Among 9 crystals of space group P-4m2, we look for a Fermi velocity of 7.00 ×10⁵ m/s, to within 0.10 ×10⁵ m/s, running r2SCAN in VASP for one candidate after another. Listed below is the volume per atom for each candidate, taken from earlier calculations.

| candidate | volume per atom (Å³) |
|---|---|
| ZrSiGe2 | 25.022 |
| TaSiGe2 | 23.181 |
| Al2TeC | 18.764 |
| Ga2SbN | 18.898 |
| GaSbAs2 | 27.851 |
| Pt2IN | 18.860 |
| GePb3 | 36.814 |
| TlCuO2 | 14.315 |
| AlSbAs2 | 27.704 |

Among crystals of space group P-4m2, earlier results show that a larger volume per atom mostly goes with a higher Fermi velocity, and the choice follows this. The first candidate is Pt2IN, and its Fermi velocity comes out as 2.86 ×10⁵ m/s. With the value too low, GePb3 is tried next for its larger volume per atom of 36.814 Å³. Result: 7.01 ×10⁵ m/s. This crystal is the one sought, matching 7.00 ×10⁵ m/s. The search ends after two runs.